Among 12 crystals that contain germanium, we look for one with a mean nearest-neighbour distance of 2.07 Å, to within 0.04 Å. Candidates are calculated one after another with PBE+D3(BJ) in Quantum ESPRESSO.

The mean atomic mass of each candidate is already known and is listed below.

```
candidate  structure  mean atomic mass (u)
ZnGeN2           R3m                    42
Au4Ge3          R-3m                   144
CaGe2Sn2       P-3m1                    85
GeSe2      CdI2 type                    77
GeSnSe4         C2/m                    85
GePbP2          P3m1                    85
GeC         wurtzite                    42
BaGeCO          P3m1                    59
GeSn2Pb         Pmm2                   129
Al2GePbO6      P-3m1                    43
ZnGeN2          R-3m                    42
GeSnF8          C2/m                    34
```

The choice of candidate rests on a trend from earlier results for crystals that contain germanium. Those with a higher mean atomic mass mostly show a larger mean nearest-neighbour distance. Starting with GePbP2, the mean nearest-neighbour distance comes out as 2.42 Å. The value exceeds the target. A crystal with a lower mean atomic mass is next, BaGeCO with 59 u, and it gives 2.09 Å. This crystal is the one sought, and the search ends.